# Finding a target density of states near the Fermi level among crystals of space group P3m1 that contain nitrogen

The question was which of 11 crystals of space group P3m1 that contain nitrogen had a density of states near the Fermi level of 0.485 states/eV per atom, within 0.010 states/eV per atom. It was answered by PBEsol calculations in the unnamed code, one candidate after another.

Before the search, the volume per atom of each candidate was already known from earlier calculations:

```json
[
  {"candidate": "RuMoN2", "volume per atom (Å³)": 9.918},
  {"candidate": "ZrHfTiN3", "volume per atom (Å³)": 10.858},
  {"candidate": "TiWN", "volume per atom (Å³)": 11.920},
  {"candidate": "HfWN", "volume per atom (Å³)": 13.393},
  {"candidate": "ZrHf2C2N", "volume per atom (Å³)": 12.133},
  {"candidate": "ZrCr3CN3", "volume per atom (Å³)": 8.997},
  {"candidate": "TiNb4CN4", "volume per atom (Å³)": 10.557},
  {"candidate": "ZrWN", "volume per atom (Å³)": 13.707},
  {"candidate": "TaVN", "volume per atom (Å³)": 11.808},
  {"candidate": "TiW3N4", "volume per atom (Å³)": 11.604},
  {"candidate": "TiNb2CN2", "volume per atom (Å³)": 10.307}
]
```

Candidates were chosen using a trend seen in earlier results for crystals of space group P3m1 that contain nitrogen, where a larger volume per atom mostly came with a lower density of states near the Fermi level. The search began with TiWN, whose density of states near the Fermi level came out as 0.397 states/eV per atom. The value fell short of the target, so the search moved to a smaller volume per atom, taking TiW3N4 (11.604 Å³). It gave 0.486 states/eV per atom. The value was within the tolerance, so this crystal was taken as the result of the search.